Matching a wanted electron affinity within films that contain oxygen

Task: among 16 films that contain oxygen, find one whose electron affinity is 2.60 eV, within 0.10 eV. Candidates are computed one after another. We use PBE in CP2K 2026.2. Earlier calculations give the mean nearest-neighbour distance of each candidate. The table lists these values.

| candidate | crystal structure | film | mean nearest-neighbour distance (Å) |
|---|---|---|---|
| ScGaO3(100) | C2/m | 6.3 Å | 1.91 |
| LaTaO4(100) | I-4m2 | 6.0 Å | 2.00 |
| La2O3(0001) | P-3m1 | 18.1 Å | 2.45 |
| NbNO(100) | I4_1md | 5.9 Å | 1.94 |
| LaLu2YO6(11-20) | – | 8 Å, Y at the surface | 2.17 |
| TaNO(001) | P2_1/c | 7.6 Å | 1.94 |
| Zr3Ti2O10(100) | – | 9 Å, Ti at the surface | 1.98 |
| Al2CO(11-20) | R3m | 9.7 Å | 1.88 |
| TaSi2BiO8(100) | I-4m2 | 3.4 Å | 1.72 |
| TiO2(100) | rutile | 13.9 Å | 1.87 |
| LaTi2TaO8(100) | I-4m2 | 7.1 Å | 1.87 |
| Ga2O3(0001) | R-3c | 9.0 Å | 1.91 |
| TiGeO4(010) | Cmmm | 12.9 Å | 1.89 |
| HfO2(101) | – | 9 Å, O at the surface | 2.05 |
| ZrO2(001) | P4_2/mnm | 8.2 Å | 2.02 |
| CaWO4(001) | I4_1/a | 8.6 Å | 1.90 |

Among films that contain oxygen, a larger mean nearest-neighbour distance mostly goes with a smaller electron affinity. Earlier results show this. We use it to pick the next candidate. ScGaO3(100) is calculated first. Its electron affinity is 3.22 eV. The value is too high. We choose LaTaO4(100), whose mean nearest-neighbour distance is larger, at 2.00 Å. It returns 3.27 eV. The value for LaTaO4(100) moved further from the target. The tendency with mean nearest-neighbour distance does not hold here. The search proceeds. As the value is above the target, HfO2(101) is tried next, having a larger mean nearest-neighbour distance (2.05 Å). It yields 2.65 eV. HfO2(101) meets the target with 2.65 eV. The search took three runs.